Calculations with PBEsol in the unnamed plane-wave code are used to find the biaxial strain in the (0001) plane at which the volume per atom of Si3N4 (P6_3/m) comes to 10.902 Å³, within 0.040 Å³. Calculations can be carried out only at the following settings: -2.4, -1.2, 0, +1.2 and +2.4 %.

A first run was made at 0 %, giving 10.467 Å³. Because stretching a crystal usually gives it more volume, a value that is too low indicates on which side the next setting should lie. The run is therefore made with +1.2 %. It gives 10.668 Å³. According to a straight line through the last two points, the target lies at about +2.6 %. A run at the nearest setting, +2.4 %, yielded 10.877 Å³. This agrees with the target of 10.902 Å³ within the tolerance. The search is therefore completed, after three runs.

All runs described above are listed below in the order in which they were carried out.

```
strain (%)  volume per atom (Å³)
0                         10.467
1.2                       10.668
2.4                       10.877
```